### Share of Al replaced by In required for a given distance to the site's neighbours of NbAl3 (I4/mmm)

This search looks for the share of Al replaced by In that gives NbAl3 (I4/mmm) a distance to the site's neighbours of 2.8851 Å, allowing 0.0030 Å. All runs are done in the unnamed plane-wave code with r2SCAN. The available settings are restricted to 0, 2.08, 3.7 and 6.67 %.

At 3.7 %, the first calculation yields 2.8785 Å. Below target. To find the direction, the next run is made at 0 %, which gives 2.8214 Å. The value moved away from the target, so the setting is changed the other way, to 6.67 %. Result: 2.8867 Å. This is within the tolerance of the target, and the search stops after three runs.